I looked for the pressure at which the lattice parameter c of NbMnP2 (P-3m1) reaches 6.0598 Å, within 0.0010 Å, by calculating it with MACE-MPA-0 in MACE. Only 0, 1.5, 3 and 4.5 GPa can be used as settings.

At 0 GPa, the first calculation yields 6.0704 Å.

I found the value to be too high. As pressure usually shortens the lattice parameters, the next setting to try was 1.5 GPa, and it gave 6.0596 Å. That is close enough to the target of 6.0598 Å, and no further runs were needed.